My goal was a band gap of 5.420 eV for MgSiO3 (C2/c), within 0.020 eV, by adjusting the biaxial strain in the (001) plane. I did the calculations in GPAW at the r2SCAN level. Any run I do has to be at one of -3, -1.5, 0, +1.5 and +3 %, as no other settings are possible.

My first run, at 0 %, gave 5.566 eV. That is too high, and from one run I couldn't tell which way to go, so I tried -1.5 % next. It gave 5.641 eV. From a linear estimate based on the last two results, the target should lie near +2.9 %. I ran the closest available setting, +3 %, and got 5.432 eV. This meets the target of 5.420 eV within the tolerance, and I ended the search after three runs.